The question here is which of 8 crystals of space group Pmn2_1 has a degree of spin polarisation near the Fermi level of 36 %, within 2 %. We calculate the degree of spin polarisation near the Fermi level for one candidate at a time, using PBEsol in the unnamed code.

We start from results that are already available. Earlier calculations give the following values of volume per atom for the candidates.

| candidate | volume per atom (Å³) |
|---|---|
| FeCoB2 | 7.6 |
| MnFeB2 | 7.9 |
| FeRuCS | 10.7 |
| MnFeP2 | 11.0 |
| MnCoTeC | 13.6 |
| NbMnGa2 | 14.5 |
| MnCoSeC | 12.0 |
| ScVSn2 | 20.6 |

In crystals of space group Pmn2_1, as earlier results show, the degree of spin polarisation near the Fermi level mostly decreases as the volume per atom becomes larger. This served as our guide in the search. Our first candidate, MnFeP2, gives a degree of spin polarisation near the Fermi level of 50 %. Too high, so we move to a larger volume per atom. The candidate MnCoTeC has 13.6 Å³ and gives 12 %. A straight-line estimate through the latest two results gives a volume per atom of about 12.0 Å³. Of the candidates not yet calculated, MnCoSeC lies nearest, at 12.0 Å³, and yields 27 %. It is worth recording how this search ended. The runs completed so far, read alongside the search rule, indicate that the crystal we are looking for should have a volume per atom between 11.0 Å³ and 12.0 Å³. None of the remaining candidates lies in that window, so the search closes without a result. Of the crystals computed, MnCoSeC came closest, with 27 %.